Our question is which of 8 films that contain iron has a maximum atomic spin moment equal to 3.32 μB, within a tolerance of 0.02 μB. We answer it by calculating one candidate at a time, with r2SCAN+rVV10 in the unnamed code. The geometry of each crystal was fixed in advance by a relaxation with r2SCAN.

Before we begin, it is helpful to see the density of states near the Fermi level of each candidate. The values in the table come from earlier calculations.

```
candidate        crystal structure    film  DOS within 0.2 eV of the Fermi level (states/eV per atom)
Fe2Co3Ge(10-10)              P-3m1  10.3 Å                                                       0.35
FeCo4Ni4(001)               I4/mmm   6.9 Å                                                       1.00
FeCo8Ni3(10-10)              P-31m  11.1 Å                                                       0.80
Fe6Co5Ni(010)                 Cmmm  17.8 Å                                                       0.60
Fe3Pt(311)              Cu3Au type   5.5 Å                                                       0.67
GaFe3(311)              Cu3Au type   4.3 Å                                                       0.57
Ba2FeBiO6(110)               Fm-3m  11.7 Å                                                       0.04
FeSn(10-11)                 P6/mmm   8.4 Å                                                       0.48
```

To choose among the candidates, we can draw on earlier results for films that contain iron. In these, crystals with a higher density of states near the Fermi level mostly have a larger maximum atomic spin moment.

1. We begin with Ba2FeBiO6(110). Its maximum atomic spin moment comes out as 2.87 μB.
2. Since the value is too low, the next candidate should have a higher density of states near the Fermi level. We take Fe3Pt(311) (0.67 states/eV per atom) and find 3.31 μB.

With this result we have found the crystal we were looking for, and no further candidates need to be examined.